Finding a target formation energy among crystals that contain lutetium

Question: which of 12 crystals that contain lutetium reaches a formation energy of -0.79 eV/atom, within 0.10 eV/atom? Candidates are taken one by one and calculated with LDA in GPAW 26.7.0. The mean nearest-neighbour distance of each candidate is known from earlier calculations:

| candidate | structure | mean nearest-neighbour distance (Å) |
|---|---|---|
| LuPtBi | half-Heusler | 2.821 |
| LuNbSi2O8 | I-4m2 | 1.710 |
| LuTaSiGeO8 | I-4m2 | 1.764 |
| LuIr | CsCl type | 2.842 |
| LaLuO3 | P3m1 | 2.248 |
| RbLuCd6 | C2/m | 2.889 |
| LuPdSb | half-Heusler | 2.757 |
| LuAsO4 | I4_1/amd | 1.785 |
| LuH2 | fluorite | 2.126 |
| LaLuV2O8 | I-4m2 | 1.795 |
| Lu2Mg3Sc | P-3m1 | 3.082 |
| Na3Lu2YS6 | C2/m | 2.690 |

To choose among the candidates, we use what earlier results show for crystals that contain lutetium: a larger mean nearest-neighbour distance mostly comes with a higher formation energy.

For RbLuCd6, the first candidate, the result is 0.05 eV/atom.

Above the target. Next is Na3Lu2YS6, with a mean nearest-neighbour distance of 2.690 Å, which is smaller. The calculation gives -1.97 eV/atom.

A straight line through the last two results puts the target at a mean nearest-neighbour distance of about 2.806 Å. Of the crystals left, LuPtBi comes nearest, at 2.821 Å, and gives -1.01 eV/atom.

Through the last two results a straight line suggests a mean nearest-neighbour distance near 2.851 Å. LuIr, at 2.842 Å, is the nearest of the remaining candidates and gives -0.89 eV/atom.

That matches the target -0.79 eV/atom within the tolerance, and the search ends after four runs.